Matching a set minimum direct gap within crystals that contain boron

Among 9 crystals that contain boron, a minimum direct gap of 1.53 eV (tolerance 0.06 eV) is sought. Each candidate is calculated in turn with PBEsol using the unnamed code.

Candidates and their formation energy, from prior calculations:

| candidate | formation energy (eV/atom) |
|---|---|
| YGa2BN4 (Cm) | -0.52 |
| In3BN4 (Pm) | 0.01 |
| Sc4AlBN6 (P3m1) | -1.32 |
| InB2N3 (C2/m) | -0.40 |
| InAg2BS4 (I-4) | -0.37 |
| Ba3BPO3 (P6_3/mmc) | -2.32 |
| Ga7BAs8 (Pm) | -0.23 |
| CuBSe2 (I-42d) | -0.13 |
| InCu2BS4 (I-4) | -0.45 |

Earlier results for crystals that contain boron show that those with a higher formation energy mostly have a smaller minimum direct gap. This guides the choice.

The search starts with CuBSe2, which gives 1.35 eV. This is too low, so the next candidate has a lower formation energy: InAg2BS4, with -0.37 eV/atom. It gives 1.25 eV. Contrary to the rule of thumb, InAg2BS4 is further from the target than the previous candidate. The formation energy is not the only factor. To bring the value up, YGa2BN4 is taken next, with a lower formation energy of -0.52 eV/atom. It gives 1.51 eV. This is the crystal sought, and the search ends.